## Searching crystals that contain tin for a target formation energy

Which of 12 crystals that contain tin has a formation energy of −2.508 eV/atom, within 0.100 eV/atom? We calculate the formation energy one candidate at a time with MACE-MPA-0 in MACE 0.3.16.

Earlier work has given us the volume per atom for all candidates, shown in the following table.

```
candidate,volume per atom (Å³)
HfNbSnO6 (Imm2),11.0
SiGe6Sn3 (R3m),26.4
Ge2SnTe3 (Cm),30.4
SrTa2SnO6 (P4/mmm),13.4
GeSn4 (R-3m),33.2
K4SnO4 (P-1),21.2
TiMo2SnS8 (C2/m),20.6
GeSnO4 (Cc),23.4
Sr2SnPbO6 (I4/m),14.5
Zr5Sn3 (P6_3/mcm),23.1
Ni4CuAgSn2 (R-3m),14.1
Mg6ZnSnSe8 (C2/m),21.6
```

Earlier results for crystals that contain tin show that those with a larger volume per atom mostly have a higher formation energy. We use this to guide the choice.

The first candidate is GeSn4, with a formation energy of 0.036 eV/atom.

We need to come down, so we try a smaller volume per atom: Sr2SnPbO6 at 14.5 Å³, which gives −2.110 eV/atom.

From a straight line through the last two points, the target should sit at a volume per atom of about 11.0 Å³. HfNbSnO6, at 11.0 Å³, is the closest one left and gives −2.566 eV/atom.

This crystal is the one we were looking for, and the search stops here.